### Finding the pressure that gives GaAs (Pa-3) the wanted mean nearest-neighbour distance

What we want is the pressure at which GaAs (Pa-3) has a mean nearest-neighbour distance of 2.4216 Å, give or take 0.0008 Å. To find it, we run PBEsol calculations in VASP. Here the choice is fixed in advance: a run is possible at 0, 1, 2 and 4 GPa and at no other setting.

At 0 GPa, the first calculation comes out at 2.4263 Å. With the value too high, and given that pressure usually brings the atoms closer together, the next setting to try is 2 GPa. It gives 2.4173 Å. Drawing a straight line through these two points, the target falls at roughly 1.0 GPa. We go to 1 GPa, the closest setting we can use, and get 2.4217 Å. Close enough to 2.4216 Å, and the search ends after three runs.